### Ga2NiRu (P4/mmm): mean nearest-neighbour distance against shear strain between [100] and [001]

The shear strain between [100] and [001] is sought at which Ga2NiRu (P4/mmm) has a mean nearest-neighbour distance of 2.475 Å, with a tolerance of 0.002 Å. Calculations with LDA in GPAW decide the question. The set of permitted settings is restricted to 0, +1.5, +3 and +4.5 %.

Starting at +1.5 %, the result is 2.503 Å.
The value exceeds the target, and the direction of the dependence is not yet known. A second run at +4.5 % gives 2.474 Å.
With this result the target of 2.475 Å is reached within the tolerance, and the search stops.